# Screening of crystals of space group Cm for a target formation energy

Which of 10 crystals of space group Cm has a formation energy of −0.30 eV/atom, within 0.05 eV/atom? The formation energy is calculated with PBEsol in VASP 6.6.1, one candidate at a time. The mean atomic mass of each candidate is already known:

| candidate | mean atomic mass (u) |
|---|---|
| Nb3VC2N2 | 47.71 |
| Mn2WSiO7 | 39.44 |
| GaIn4Sb3P2 | 95.62 |
| Mg5PbTe2Se4 | 74.98 |
| MnHgS2 | 79.91 |
| Al3In3Sb4As2 | 88.52 |
| SiGe4C | 55.10 |
| Ta2W3Si5Ge5 | 94.47 |
| YSc3B2N6 | 27.45 |
| Al4Co2Pt | 60.12 |

The search is guided by a trend seen in earlier results for crystals of space group Cm: where the mean atomic mass is higher, the formation energy is mostly higher as well.

For the first candidate, GaIn4Sb3P2, the formation energy comes out as −0.11 eV/atom. The result is too high. A crystal with a lower mean atomic mass follows, Al3In3Sb4As2 at 88.52 u, and gives −0.12 eV/atom. Too high, so the search moves to a lower mean atomic mass. The choice is MnHgS2, with 79.91 u, which gives −0.32 eV/atom. This is the crystal that was looked for, and the search stops here.